The aim is to find the share of Se replaced by S at which In2TeSe (single layer) has a mean nearest-neighbour distance of 2.6560 Å, within 0.0040 Å. Each run is an r2SCAN calculation in VASP. A run can be set up at 0, 33.3, 66.7 and 100 %, but not at any other setting.

A first run at 100 % gives 2.6358 Å. An end setting was tried first, and the value it gave lies below the target. The remaining candidates are therefore all on one side. 66.7 % is next and yields 2.6575 Å. This is within the tolerance. The search is complete.